To find the share of In replaced by Ga at which InSe (single layer) attains a mean nearest-neighbour distance of 2.5784 Å, within 0.0100 Å, we performed a series of MACE-MPA-0 calculations with MACE 0.3.16. Since runs are possible only at 0, 25, 50, 75 and 100 %, the answer is restricted to these values.

We began at 100 %, where the calculation yields 2.4852 Å. The opening run used an extreme setting and fell short of the target. This left settings on only one side to test, so 50 % was tried next and yielded 2.5525 Å. From a linear estimate through the previous two runs, the target should lie at about 31 %. The closest setting that can be used is 25 %, and it gives 2.6211 Å. The search closed without success. Of the two adjacent settings 25 % and 50 %, whose results enclose the target of 2.5784 Å, 50 % comes nearer with 2.5525 Å, but still lies outside the tolerance, as does the other. Interpolating linearly between them gives about 41 % for the target.